# Screening films with (101) faces by band gap

Which of 11 films with (101) faces has a band gap of 3.3 eV, within 0.2 eV? To answer this, we calculated the band gap of the candidates one at a time, with r2SCAN+rVV10 in the unnamed plane-wave code.

The mean nearest-neighbour distance of each candidate is known from earlier calculations and is listed in the table below.

```
candidate,crystal structure,film,mean nearest-neighbour distance (Å)
Ba3Sc2O6(101),I4/mmm,8.1 Å,2.1858
CoSn2(101),I4/mcm,8.2 Å,2.5799
SrAlGaSe4(101),P4/nbm,7.2 Å,2.4342
Nb2Ni(101),I4/mcm,11.4 Å,2.5232
HfGeO4(101),I4_1/a,4.4 Å,1.7895
BeO(101),P4_2/mnm,11.6 Å,1.5705
YVO4(101),I4_1/a,4.6 Å,1.7863
ZrSiO4(101),I4_1/a,12.9 Å,1.7160
Ba3Lu2O6(101),I4/mmm,12.6 Å,2.2456
NiRuSi4(101),P4/mmm,15.9 Å,2.3034
NiIrSn4(101),P4/mmm,7.2 Å,2.6709
```

Among films with (101) faces, a larger mean nearest-neighbour distance has generally gone together with a smaller band gap in earlier results, so the search was steered accordingly.

1. For NiRuSi4(101), the first candidate, the band gap turned out to be 0.0 eV.
2. As that fell short of the target, ZrSiO4(101) followed, a crystal with a smaller mean nearest-neighbour distance (1.7160 Å), and it gave 4.1 eV.
3. A linear estimate from the latest two points places the target at a mean nearest-neighbour distance of about 1.8306 Å, and HfGeO4(101), whose mean nearest-neighbour distance of 1.7895 Å is closest among those left, gave 4.1 eV.
4. Since the value lay above the target, the next candidate was Ba3Sc2O6(101), which has a larger mean nearest-neighbour distance of 2.1858 Å, and its calculation returned 3.2 eV.

With this result the sought crystal had been found, and no further candidates were examined.